We determine the biaxial strain in the (001) plane at which the in-plane stress of Al2Ga3As5 (I-4m2) reaches -1.04 GPa, within 0.20 GPa, using PBEsol calculations in VASP 6.6.1. Calculations are available only at -2, -1, +1 and +2 %.

We begin at +1 %, which gives 1.07 GPa.

The value so far is too high. Since more stretching needs more tensile stress, the next run used -1 %, which gave -1.16 GPa.

With this, the search for -1.04 GPa is complete after two runs.

Between the runs, interpolation gives about -0.89 % for a value of exactly -1.04 GPa.